A target mean nearest-neighbour distance among crystals of space group R3m

Which of 14 crystals of space group R3m has a mean nearest-neighbour distance of 2.74 Å, within 0.04 Å? We calculate the mean nearest-neighbour distance for one candidate at a time with r2SCAN in VASP. Below we list the mean atomic mass, which is already available for all candidates.

```
candidate   mean atomic mass (u)
In5Sb3As2                    109
SiGe                          50
SiSnC2                        43
ZrTi2Nb2N5                    44
MgSnO2                        44
CaZrHfPbO6                    61
KClO3                         25
ZrVC2                         42
In2AuSn2Sb                   131
Zn4CdSe2S3                    63
NiBiO3                        63
GeSnPb6C6                    108
AlGa3SbAs3                    73
Hg5Te4S                      155
```

Looking at earlier results for crystals of space group R3m, a higher mean atomic mass usually comes with a larger mean nearest-neighbour distance. The search makes use of this. First up is Zn4CdSe2S3, which gives 2.38 Å. The last result is too low, which points to a crystal with a higher mean atomic mass. For In5Sb3As2, with 109 u, we get 2.73 Å. The result of 2.73 Å for In5Sb3As2 is close enough to 2.74 Å, so we stop here after two runs.